## Exercise: the lattice parameter a of BaSrTi2O6 (P4/mmm) as a function of the pressure

Using LAMMPS and rigid-ion Morse, we search for the pressure at which BaSrTi2O6 (P4/mmm) reaches a lattice parameter a of 3.94 Å within 0.01 Å. Calculations are available only at the following settings: 0, 3, 6 and 12 GPa.

At 0 GPa, the first result is 3.96 Å.

Recall that pressure usually shortens the lattice parameters. The value so far being too high, the next run takes 6 GPa, and the result is 3.92 Å.

From a linear estimate based on the last two results, the target lies near 3.0 GPa. At 3 GPa, the closest setting, the result is 3.94 Å.

That value lies close enough to the target of 3.94 Å, and the search stops after three runs.